Which of 11 crystals of space group Cm has a volume per atom of 13.75 Å³, give or take 0.60 Å³? To answer this, we calculate the volume per atom of one candidate after another, using PBE in CP2K.

The mean atomic mass of every candidate is known in advance and is given in the following table.

<table>
<tr><th>candidate</th><th>mean atomic mass (u)</th></tr>
<tr><td>Na2Pt4Se3S3</td><td>97</td></tr>
<tr><td>AlGaS3</td><td>39</td></tr>
<tr><td>Ga3In3Sb5As</td><td>103</td></tr>
<tr><td>Ta5NbC2N4</td><td>90</td></tr>
<tr><td>Ge7Sn</td><td>78</td></tr>
<tr><td>NbVO5</td><td>32</td></tr>
<tr><td>CuAgGeS3</td><td>57</td></tr>
<tr><td>Sc3GaIn2N6</td><td>43</td></tr>
<tr><td>Hf3Si4Ge7</td><td>83</td></tr>
<tr><td>AlGa5P5N</td><td>45</td></tr>
<tr><td>Cd2SeS</td><td>84</td></tr>
</table>

Earlier results for crystals of space group Cm show that those with a higher mean atomic mass mostly have a larger volume per atom, and we use this to guide the choice of candidates. We start with Ga3In3Sb5As, whose volume per atom comes out as 32.31 Å³. The result lies above the target. Following the rule of thumb, we pick a crystal whose mean atomic mass is lower, namely NbVO5 (32 u), and obtain 13.72 Å³. This matches the target of 13.75 Å³, so the search stops after two runs.